Goal: a substitution energy of -0.558 eV, with a tolerance of 0.100 eV. Candidates: 12 platinum-doped crystals. Method: MACE-MPA-0 in MACE, one crystal per run. Below, the distance to the site's neighbours of each candidate, taken from earlier calculations.

| candidate | crystal structure | defect | mean distance to neighbours (Å) |
|---|---|---|---|
| IrRu | Cm | Pt-doped, cell of 30 atoms | 2.7469 |
| MnCuAs | Pnma | Pt-doped, cell of 24 atoms | 2.8112 |
| W | bcc | Pt-doped, cell of 32 atoms | 2.7910 |
| In2Au | antifluorite | Pt-doped, cell of 24 atoms | 2.8212 |
| Cu2ZnSnSe4 | I-42m | Pt-doped, cell of 32 atoms | 2.4769 |
| Nb4NiSi | P4/mcc | Pt-doped, cell of 24 atoms | 2.6759 |
| FeNi3 | I4/mmm | Pt-doped, cell of 32 atoms | 2.5685 |
| Ge3N4 | Fd-3m | Pt-doped, cell of 28 atoms | 2.0645 |
| ThRu2 | I4_1/amd | Pt-doped, +1% biaxial strain in the (001) plane, cell of 24 atoms | 2.7630 |
| IrSn2 | fluorite | Pt-doped, cell of 24 atoms | 2.8144 |
| KAgMo2C2 | P-6m2 | Pt-doped, cell of 24 atoms | 3.0149 |
| Co | hcp | Pt-doped, cell of 36 atoms | 2.5513 |

For platinum-doped crystals, a larger distance to the site's neighbours has mostly come with a lower substitution energy in earlier results, and the choice uses this.

The first candidate is Pt-doped Cu2ZnSnSe4. Its substitution energy comes out as 1.413 eV.

To bring the value down, the next candidate has a larger distance to the site's neighbours: Pt-doped KAgMo2C2 (3.0149 Å). It returns -1.003 eV.

Linear estimate from the last two results: a distance to the site's neighbours near 2.9158 Å. Of the remaining candidates, Pt-doped In2Au, at 2.8212 Å, comes nearest. Result: -0.788 eV.

Joining the last two results by a straight line points to a distance to the site's neighbours of roughly 2.6140 Å. Pt-doped FeNi3 lies nearest with 2.5685 Å and yields -0.234 eV.

A straight line through the last two results puts the target at a distance to the site's neighbours of about 2.7163 Å. Closest among those left is Pt-doped IrRu (2.7469 Å), which gives 0.285 eV.

Distance to the site's neighbours pointed one way, but the result for Pt-doped IrRu went the other. The rule of thumb has limits. To bring the value down, the next candidate has a larger distance to the site's neighbours: Pt-doped IrSn2 (2.8144 Å). It returns -0.658 eV.

That matches -0.558 eV within the tolerance, so this is the crystal.